Choosing the pressure that gives LuAuGe (P6_3mc) its target basal-plane product of resistivity and mean free path

Which pressure gives LuAuGe (P6_3mc) a basal-plane product of resistivity and mean free path of 58.69 ×10⁻¹⁶ Ω m², within 0.60 ×10⁻¹⁶ Ω m²? Runs with PBEsol in the unnamed code settle this. Calculations can only be run at the following settings: 0, 4, 8 and 12 GPa.

The first run, at 0 GPa, gives 67.94 ×10⁻¹⁶ Ω m².

The first run, at the outermost setting, gave a value that is too high. With that, the search can only move in one direction. Next comes 8 GPa, with a result of 58.75 ×10⁻¹⁶ Ω m².

The result agrees with the target of 58.69 ×10⁻¹⁶ Ω m² within the tolerance, so no further runs are needed.